Which of 14 crystals that contain magnesium has a maximum zone-centre phonon frequency without LO shift of 626.45 cm⁻¹, within 10.00 cm⁻¹? We answer this by calculating the maximum zone-centre phonon frequency without LO shift with PET-MAD-S 1.6 in UPET, one candidate after the other.

For every candidate, the mean atomic mass is known beforehand and given below.

```
candidate,structure,mean atomic mass (u)
CaMgNF,I-4m2,24.35
MgCu5Se3S3,P3m1,56.26
Mg2MoBrN2,P-6m2,42.08
MgZn2SeS2,I-4m2,49.69
MgHgS2,P-4m2,72.25
MgZnTe2,P-4m2,86.22
SrMgSi,P-6m2,46.67
MgCdSe2,P3m1,73.66
MgZn2Hg3S6,P3m1,79.10
MgSn2Sb2,R-3m,101.05
MgPb2F6,P-3m1,61.41
MgCd3SeS3,Pm,67.09
Mg2SnPCl3,P4/mmm,43.52
LuMgCuAs2,P3m1,82.53
```

Among crystals that contain magnesium, a higher mean atomic mass has mostly gone with a lower maximum zone-centre phonon frequency without LO shift in earlier results, and the search uses this to choose the next candidate.

Our first calculation, for MgCu5Se3S3, gives a maximum zone-centre phonon frequency without LO shift of 379.17 cm⁻¹. Since the value is too low, we pick Mg2MoBrN2, whose mean atomic mass is lower at 42.08 u. The calculation gives 633.07 cm⁻¹. This crystal therefore meets the target of 626.45 cm⁻¹, and the search is complete after two runs.